### The biaxial strain in the (001) plane at which SnSiO4 (P2_1/c) reaches a chosen band gap

The target is a band gap of 3.14 eV for SnSiO4 (P2_1/c), with a tolerance of 0.03 eV, and the setting to be varied is the biaxial strain in the (001) plane. The calculations are done with r2SCAN in GPAW 26.7.0. It should be kept in mind that the runs are restricted to the settings -2.4, -1.2, 0, +1.2 and +2.4 %.

The search begins at 0 %, where the result is 2.98 eV. Because the result is too low and a single run cannot reveal the direction to take, a further calculation follows at -1.2 %. It gives 3.13 eV. With this result the target of 3.14 eV is met within the tolerance, and the search ends.